**The mean nearest-neighbour distance of Al3As2P (I-4m2) as a function of strain along [100] under uniaxial stress, with a search for a target value**

For Al3As2P (I-4m2), I want the strain along [100] under uniaxial stress that puts the mean nearest-neighbour distance at 2.429 Å, within 0.001 Å. The runs use PBE in the unnamed code. I could only run the calculations at -2.25, -1.5, -0.75 and 0 %.

Starting at 0 %, I get 2.438 Å. The last result was too high. Since stretching a crystal usually moves its atoms apart, the target lies toward −0.75 %, and that run gave 2.434 Å. From a straight line through the last two points, the target should lie at about −1.69 %. The closest setting I can use is −1.5 %, and it gives 2.429 Å. It meets the target of 2.429 Å within the tolerance, so I made no further runs.